To find the thickness of a hydrogen-capped film with (10-10) faces that brings the electron affinity of SiC (wurtzite) to 2.14 eV within 0.04 eV, runs with rSCAN in VASP are made at several settings. The structures used here had been relaxed beforehand with r2SCAN. Runs could be performed at 5.4, 8, 10.7 and 13.4 Å and at no other settings.

To begin with, a run at 10.7 Å gives 2.02 eV. Too low as it stands, the result leaves the direction open, so the next run is placed at 13.4 Å. It gives 2.14 eV. The result falls within the tolerance, which concluded the search.